Which biaxial strain in the (0001) plane brings the density of In2Au3 (P-3m1) to 12.01 g/cm³? We accept results within 0.03 g/cm³. Each run is done with VASP at the PBE level. The list of possible settings is fixed: -2.4, -1.2, 0, +1.2 and +2.4 %. Runs at other settings are not possible.

We start at +1.2 %. The result is 12.19 g/cm³. So far the result is too high. From physics, stretching a crystal usually lowers its density. The next setting is chosen on the side this points to. +2.4 % gives 12.00 g/cm³. The result falls within the tolerance. The search is done, with two runs in total. If exactly 12.01 g/cm³ is needed, interpolation points to about +2.34 %.